How the mean nearest-neighbour distance of Ni6Cu2PdSn3 (P-3m1) responds to pressure

This search looks for the pressure that brings the mean nearest-neighbour distance of Ni6Cu2PdSn3 (P-3m1) to 2.5083 Å. A deviation of up to 0.0010 Å is accepted. All runs use PET-MAD-S 1.6 in UPET 0.3.1. The set of possible settings was limited to 0, 1.5, 3, 4.5 and 6 GPa.

A first calculation at 3 GPa returns 2.5047 Å. The value obtained so far is too low. Since pressure usually brings the atoms closer together, the search moves to 0 GPa. This run gives 2.5188 Å. Since the target falls between the values at 0 GPa and 3 GPa, we run at 1.5 GPa. This gives 2.5116 Å. Between 1.5 GPa and 3 GPa there is no further setting to try. The target of 2.5083 Å falls between their results, yet neither is close enough. Of the two, 1.5 GPa comes closest with 2.5116 Å. A straight line through both results crosses the target at roughly 2.2 GPa.